## Finding the biaxial strain in the (001) plane at which FePtGe2 (P2_1) reaches the wanted volume per atom

The question is at which biaxial strain in the (001) plane the volume per atom of FePtGe2 (P2_1) reaches 14.91 Å³, within 0.02 Å³. I answer it with PET-OMat-S calculations in UPET. I can run the calculations at -2.4, -1.2, 0, +1.2 and +2.4 % and at no other settings.

My first run is at 0 %. It gives 14.80 Å³. At this point the result is too low, and stretching a crystal usually gives it more volume. That points to +2.4 %, and the run there gives 14.97 Å³. Drawing a straight line through the last two results, I expect the target near +1.6 %. I run the nearest available setting, +1.2 %, and get 14.90 Å³. That is within the tolerance, and the search stops here.